**Identifying a crystal with the required mean nearest-neighbour distance among crystals of three elements**

Among 12 crystals of three elements, which one has a mean nearest-neighbour distance of 2.4567 Å, to within 0.0100 Å? Candidates are calculated one after the other with EAM in LAMMPS 22 Jul 2025.

The mean atomic mass is already known for each candidate and is listed in the following table.

\begin{tabular}{lr}
\hline
candidate & mean atomic mass (u) \\
\hline
FeNi2Pt (Pmma) & 92.08 \\
FeNi6Pt (R-3m) & 75.39 \\
Co3NiCu2 (C2/m) & 60.43 \\
CoW2Mo (Heusler) & 130.64 \\
Co2NiPt (Cmmm) & 92.91 \\
AgAuPt3 (P-1) & 178.02 \\
Fe4CoNi2 (R-3m) & 57.10 \\
Cu3AgPt (R3m) & 98.72 \\
Fe6AgPt (P4/mmm) & 79.75 \\
Ni4PdPt2 (R3m) & 104.48 \\
AlCoAg2 (R-3m) & 75.41 \\
Fe7Co4Ni3 (P4mm) & 57.34 \\
\hline
\end{tabular}

Previous calculations on crystals of three elements show a tendency for the mean nearest-neighbour distance to be larger when the mean atomic mass is higher. This tendency informs the choice of the next candidate. For Ni4PdPt2, the first crystal considered, the calculation gives 2.5550 Å. The value lies above the target. The search therefore moves to FeNi6Pt, whose mean atomic mass of 75.39 u is lower, and obtains 2.4714 Å. Being above the target, this result points to a crystal with a lower mean atomic mass. Co3NiCu2, whose mean atomic mass is 60.43 u, gives 2.5050 Å. The outcome for Co3NiCu2 runs against the rule of thumb, as it moves away from the target. The mean atomic mass is therefore not a complete guide, and further candidates are considered. Since the result exceeds the target, the next candidate should have a lower mean atomic mass. Fe4CoNi2, at 57.10 u, is selected and yields 2.4586 Å. This crystal is therefore the one sought, and the search ends after four runs.